The aim of this part was to find the biaxial strain in the (001) plane at which the maximum atomic spin moment of Co3Ni3Pt2 (P-4m2) reached 1.62 μB, within 0.01 μB. To answer this, calculations were run with LDA in VASP. Because runs were possible at -1.6, -0.8, 0, +0.8 and +1.6 % only, the search was restricted to this set of settings.

At 0 %, the first calculation gave 1.58 μB. The value was below the target. Since one run could not show the direction, a second run was made at -1.6 %, which gave 1.55 μB. The last two runs, joined by a straight line, pointed to about +2.13 %. Since the nearest available setting was +1.6 %, the run was made there. It gave 1.67 μB. With the target between the results at 0 % and +1.6 %, the next setting was +0.8 %, between those two. The run gave 1.63 μB. This met the target of 1.62 μB within the tolerance, so the search was complete. From an interpolation between the runs, exactly 1.62 μB would be reached at about +0.640 %.